### Crystals of space group R3: a search on band gap

Which of 9 crystals of space group R3 gives a band gap of 2.98 eV? We accept results within 0.10 eV. Calculations use vdW-DF-cx in SIESTA 5.4.2, one candidate at a time. The mean nearest-neighbour distance of every candidate is already known from earlier calculations. Here they are.

```json
[
  {"candidate": "Ag3SI", "mean nearest-neighbour distance (Å)": 2.624},
  {"candidate": "ScAlGaInO6", "mean nearest-neighbour distance (Å)": 1.966},
  {"candidate": "Li2ZrWO6", "mean nearest-neighbour distance (Å)": 1.961},
  {"candidate": "Sc2GaInSe6", "mean nearest-neighbour distance (Å)": 2.626},
  {"candidate": "Ag3SCl", "mean nearest-neighbour distance (Å)": 2.539},
  {"candidate": "In6AsP5", "mean nearest-neighbour distance (Å)": 2.578},
  {"candidate": "GaAsP2S6", "mean nearest-neighbour distance (Å)": 2.213},
  {"candidate": "GaIn3Se6", "mean nearest-neighbour distance (Å)": 2.663},
  {"candidate": "Ag3SBr", "mean nearest-neighbour distance (Å)": 2.575}
]
```

For crystals of space group R3, earlier results link mean nearest-neighbour distance and band gap. As the mean nearest-neighbour distance rises, the band gap usually falls. The choice follows that link. The first candidate is In6AsP5. Its band gap comes out as 0.37 eV. The result is below the target. The next candidate should have a smaller mean nearest-neighbour distance. We take Li2ZrWO6, whose mean nearest-neighbour distance is 1.961 Å, and get 3.08 eV. This crystal matches the target within the tolerance. The search is done.